### Adjustment of biaxial strain in the (001) plane to set the in-plane stress of Rb2InCuCl6 (Fm-3m)

The aim was to find the biaxial strain in the (001) plane at which the in-plane stress of Rb2InCuCl6 (Fm-3m) reached −1.38 GPa, within 0.08 GPa. This was answered with r2SCAN calculations in VASP. Only the settings -2.4, -1.2, +1.2 and +2.4 % were available for the runs.

The search began at +1.2 %, which gave 0.13 GPa.

The result up to this point was too high, and more stretching needs more tensile stress. The search therefore went on with −2.4 %, which gave −1.36 GPa.

With −1.36 GPa at −2.4 %, the target was reached. In all, two runs were made.